The question is at which biaxial strain in the (001) plane the mean nearest-neighbour distance of Ba2ScNbO6 (P4/mmm) reaches 2.190 Å, to within 0.002 Å. We answer it by calculation with PBEsol in the unnamed plane-wave code. It is worth stating the constraint explicitly: the only settings available for runs are 0, +1.5, +3 and +4.5 %.

The first run, at +4.5 %, gives 2.204 Å. The value so far is too high. Since stretching a crystal usually moves its atoms apart, the next setting should lie on the side this indicates, and so we take +1.5 %, which gives 2.175 Å.

From a linear estimate based on the last two runs, the target should lie near +3.1 %. The run at +3 %, as close as the settings allow, gives 2.190 Å. That lies within the tolerance of the target, so the search ends here.